## Adjusting share of Pb replaced by Sn to reach a target lattice parameter a for LaPb3 (Cu3Au type)

At which share of Pb replaced by Sn does the lattice parameter a of LaPb3 (Cu3Au type) come to 4.8768 Å within 0.0070 Å? This was determined from a series of PBEsol calculations performed with VASP. Runs are available at 0, 33.3, 66.7 and 100 % and at no other settings.

Starting at 33.3 %, we obtain 4.8357 Å. As the result lies below the target and one point alone does not show which way to proceed, we tried 100 % next, obtaining 4.7372 Å. From the last two runs, a linear estimate puts the target at approximately 5 %. At 0 %, the closest available setting, the value is 4.8800 Å. This meets the target within the tolerance, and the search is therefore complete.